At which biaxial strain in the (0001) plane does the mean nearest-neighbour distance of Pt6Si2Ge (P31m) come to 2.4405 Å, within 0.0009 Å? This is determined with PBEsol in VASP. Runs exist for 0, +0.75, +1.5 and +2.25 % and for no other setting.

Starting at 0 %, the result is 2.4303 Å.

As stretching a crystal usually moves its atoms apart and the result so far is too low, the search moves to +0.75 %, giving 2.4341 Å.

From a straight line through the last two results, the target lies at about +2.01 %. We run at +2.25 %, the nearest setting available, and obtain 2.4430 Å.

A straight line through the last two runs reaches the target at about +1.83 %. The nearest available setting, +1.5 %, gives 2.4387 Å.

No setting meets the tolerance. The target 2.4405 Å lies between the results for the neighbouring settings +1.5 % and +2.25 %, and neither is close enough. The closest is +1.5 %, with 2.4387 Å. Linear interpolation reaches the target at about +1.81 %.

All runs described above are listed below in the order in which they were performed.

```
strain (%)  mean nearest-neighbour distance (Å)
0                                        2.4303
0.75                                     2.4341
2.25                                     2.4430
1.5                                      2.4387
```